Question: at what isotropic strain does the band gap of SiC (wurtzite) reach 2.65 eV, within 0.01 eV? I answered this with r2SCAN calculations in the unnamed plane-wave code. Only -1.43, -0.65, 0 and +4.79 % can be run, and nothing in between.

At -0.65 % the result is 2.62 eV. Below the target, and one run cannot tell which way to move. At 0 %: 2.65 eV. That is within the tolerance of the target, so the search stops here after two runs.